**Locating a wanted elastic constant C12 among crystals that contain cadmium**

The search covers 14 crystals that contain cadmium and seeks an elastic constant C12 of 33.15 GPa, within 2.00 GPa, using MACE-MPA-0 in MACE 0.3.16 for one candidate after another. The table below lists the volume per atom for each candidate, taken from earlier calculations.

```
candidate    structure  volume per atom (Å³)
SrCdSnH2          P3m1                19.116
Zn4CdHg3Se8        R3m                27.085
Cd5TeSe4         I-4m2                31.498
Cd6TeSe4S         P3m1                30.662
Cd6Sb3As          R-3m                30.737
MnCdO2             R3m                15.573
Mg2Cd2SeS3        P3m1                25.778
Cd2Ag4AuPd        R-3m                18.354
AlCdCoRu          P4mm                14.555
Mg2Cd2AgAu       P-6m2                20.032
MgCdTe2          P-3m1                27.874
Cd6Mo            Fm-3m                21.891
Mg2CdHg3O6          R3                15.920
CdCo            P6/mmm                17.617
```

Earlier results for crystals that contain cadmium show that those with a larger volume per atom mostly have a lower elastic constant C12. This guides the choice of candidates.

A calculation for Mg2CdHg3O6, the first candidate, gives an elastic constant C12 of 66.40 GPa. The result exceeds the target. The search moves to a larger volume per atom and takes Cd6Mo (21.891 Å³), which gives 60.62 GPa. Too high. A candidate with a larger volume per atom follows, namely Zn4CdHg3Se8 at 27.085 Å³, and yields 32.34 GPa. With this match, the search concludes after three runs.